Which biaxial strain in the (001) plane brings the density of TiTaVC3 (I4mm) to 8.59 g/cm³ within 0.02 g/cm³? PBE runs in CP2K 2026.2 decide it. Only -1.6, -0.8, 0, +0.8 and +1.6 % are available as settings.

Beginning at +1.6 %: 8.37 g/cm³.

Value too low. Because stretching a crystal usually lowers its density, the search moves to 0 %. Result: 8.58 g/cm³.

This is within tolerance, and the search ends after two runs.